Tuning the mean nearest-neighbour distance of SiC (zinc blende) by biaxial strain in the (110) plane

The search concerns SiC (zinc blende) and asks which biaxial strain in the (110) plane brings its mean nearest-neighbour distance to 1.914 Å, within 0.001 Å. The answer is obtained from EDIP calculations in LAMMPS 22 Jul 2025. Calculations are available only at 0, +1.5, +3 and +4.5 %.

Initially, a run is made at +3 %. It returns 1.905 Å.

The value obtained so far is too low. Since stretching a crystal usually moves its atoms apart, the next setting is +4.5 %, which gives 1.914 Å. The value is thus close enough to the target of 1.914 Å, and the search concludes.